# Crystals that contain aluminium: screening by formation energy

This entry searches 8 crystals that contain aluminium for a formation energy of -0.72 eV/atom within 0.09 eV/atom. Each candidate is calculated in turn with PBE in the unnamed plane-wave code. Known volume per atom of the candidates, from earlier calculations:

```
candidate,structure,volume per atom (Å³)
AlWN2,Cm,9.64
Al2Ga3BP6,Cm,19.09
Lu2ScAlO6,P-6m2,12.52
MgHfAl2O6,P4/mmm,9.72
Al4SbAs2P,R3m,24.36
Ti4Al3Ga,Pmmm,16.10
ScAlGaInN4,Pm,13.08
Ti3Al2W3C4,P-3m1,12.39
```

In earlier results for crystals that contain aluminium, those whose volume per atom is larger mostly have a higher formation energy. The selection follows this rule, restricted to crystals that contain aluminium. The search begins with Al2Ga3BP6, whose formation energy comes out at -0.41 eV/atom. The result exceeds the target. Next is Ti4Al3Ga, whose volume per atom is smaller at 16.10 Å³, and it gives -0.43 eV/atom. Above target, so a smaller volume per atom is needed. ScAlGaInN4, at 13.08 Å³, gives -0.78 eV/atom. With this result the crystal meets the target of -0.72 eV/atom, after three runs in all.